# Adjusting the minimum direct gap of Sr2MgWO6 (I4/m) by varying the biaxial strain in the (001) plane

A search was made for the biaxial strain in the (001) plane at which the minimum direct gap of Sr2MgWO6 (I4/m) equals 2.952 eV to within 0.010 eV, using LDA as implemented in GPAW. All calculations start from geometries that had been relaxed with PBE. Calculations are available only at -3.6, -2.4, -1.2 and 0 %, so the search is confined to these settings.

Starting at 0 %, the calculation gives 2.885 eV. With the first run placed at one end of the range of settings and its result too low, the remaining candidates all lay on one side, and the following run, at −2.4 %, gave 3.030 eV. Drawing a straight line through the last two points suggests a setting of about −1.1 %. The calculation at −1.2 %, the nearest possible value, gives 2.945 eV. This is close enough to the target of 2.952 eV, and the search ended after three runs.